Locating a target formation energy among crystals of space group P4/mmm

The question is which of 14 crystals of space group P4/mmm has a formation energy of −0.908 eV/atom, within 0.100 eV/atom. The formation energy is calculated for one candidate at a time with r2SCAN in GPAW. From earlier calculations, the mean nearest-neighbour distances of the candidates are as follows.

```
candidate	mean nearest-neighbour distance (Å)
Mg5CdO6	2.087
LaTiSO2	2.240
TaNbMo6	2.759
CsZn4P3	2.577
InAg	3.057
TiNbCN	2.181
Tl2IBr	3.439
TaNbB2	2.298
CsCaIBr2	3.145
Al2Rh	2.543
ZrTiC2	2.263
Mn2CoPt	2.555
SrHfAl2O6	1.978
Sr2AsF	2.701
```

Earlier results for crystals of space group P4/mmm show that those with a larger mean nearest-neighbour distance mostly have a higher formation energy, and this guides the choice. The first candidate is TiNbCN, with a formation energy of −1.205 eV/atom. Since the result is below the target, the next candidate has a larger mean nearest-neighbour distance. The choice is ZrTiC2 (2.263 Å), which gives −0.955 eV/atom. Thus the crystal being looked for is found after two runs.